**Dependence of the uniaxial stress of TiAlCoPt (Pmmm) on strain along [100] under uniaxial stress**

This section determines the strain along [100] under uniaxial stress at which the uniaxial stress of TiAlCoPt (Pmmm) equals 3.224 GPa to within 0.300 GPa, using PBEsol calculations in VASP. Only the settings -2, -1, +1 and +2 % are accessible to the calculations.

The initial run is made at +1 % and yields 1.374 GPa. The current value is too low. It is known that more stretching needs more tensile stress. The search therefore moves to +2 %, which yields 3.217 GPa. This value meets the target of 3.224 GPa within the tolerance, and no further run is needed.